## Status of the search among crystals of space group Amm2 for a wanted mean nearest-neighbour distance

My aim is a crystal among 12 crystals of space group Amm2 with a mean nearest-neighbour distance of 2.17 Å, give or take 0.03 Å. I run MACE-MPA-0 calculations in MACE for one candidate after another. Here is the mean atomic mass of every candidate, known in advance.

```
candidate	mean atomic mass (u)
WPbO5	67
NaZr2BiO6	51
ScZrAgHg5	156
Al2In4B2Sb3As5	80
NiPd5Ge3	90
Ti3CoPd2Ge3	70
ZnCd5O6	60
CaZn2CdO4	43
FeNiB2	34
W2Si3Ge	87
MgZnO2	30
NiCu4AgSn2	82
```

To choose the next candidate, I relied on earlier results for crystals of space group Amm2: in these, a higher mean atomic mass mostly comes with a larger mean nearest-neighbour distance.

I started with Al2In4B2Sb3As5. Its mean nearest-neighbour distance comes out as 2.40 Å.

Above target, so the next candidate is ZnCd5O6, with a lower mean atomic mass of 60 u. It gives 2.19 Å.

This is the crystal I was looking for, so the search ends after two runs.